Which of 13 point defects in crystals that contain antimony has a defect formation energy of 0.4 eV, within 0.1 eV? We calculate the defect formation energy one candidate at a time with PET-OMat-S in UPET 0.3.1.

For each candidate, the table gives the maximum shift of a host atom known from earlier calculations.

| candidate | crystal structure | defect | max. shift of a host atom (Å) |
|---|---|---|---|
| AlInSbP | P3m1 | In-on-Al antisite, cell of 36 atoms | 0.1 |
| RuSb2 | Pnnm | Ru vacancy, cell of 23 atoms | 0.1 |
| Al3GaSb2As2 | Amm2 | Sb interstitial, cell of 33 atoms | 2.0 |
| InAlSb2 | P-4m2 | In-on-Al antisite, +1% biaxial strain in the (001) plane, cell of 32 atoms | 0.1 |
| AlB3Sb2P2 | Cmm2 | Al vacancy, cell of 31 atoms | 0.4 |
| MnNiSb | half-Heusler | Sb-on-Ni antisite, cell of 24 atoms | 0.3 |
| GaInSbAs | P3m1 | Ga-on-Sb antisite, cell of 36 atoms | 0.2 |
| Al2Ga2InSb5 | R3m | Sb vacancy (next to 1 Al and 3 In), cell of 29 atoms | 0.6 |
| Al2Ga2SbAs3 | R3m | Al-on-Ga antisite (next to 4 As), cell of 32 atoms | 0.0 |
| FeNiSb2S2 | Pm | Fe vacancy, cell of 23 atoms | 0.2 |
| AlSb | wurtzite | Al vacancy, +0.8% biaxial strain in the (0001) plane, cell of 35 atoms | 0.3 |
| Ga5InSb4As2 | P3m1 | Ga vacancy (site 4 of 5), cell of 35 atoms | 0.4 |
| Ga2SbP | P3m1 | Ga vacancy (next to 3 P and 1 Sb), cell of 35 atoms | 0.4 |

For point defects in crystals that contain antimony, earlier results link a larger maximum shift of a host atom mostly to a higher defect formation energy. We pick candidates with this in mind.

The first candidate is the Ga vacancy in Ga2SbP, and its defect formation energy comes out as 2.3 eV. That is too high, so we take a crystal with a smaller maximum shift of a host atom: the Al-on-Ga antisite in Al2Ga2SbAs3, with 0.0 Å. It gives −0.3 eV. That is too low, so we take a crystal with a larger maximum shift of a host atom: the Sb-on-Ni antisite in MnNiSb, with 0.3 Å. It gives 3.7 eV. The result exceeds the target. Next comes the In-on-Al antisite in AlInSbP, whose maximum shift of a host atom is smaller at 0.1 Å, and it yields 0.5 eV. That matches the target 0.4 eV within the tolerance, and the search stops at this crystal after four runs.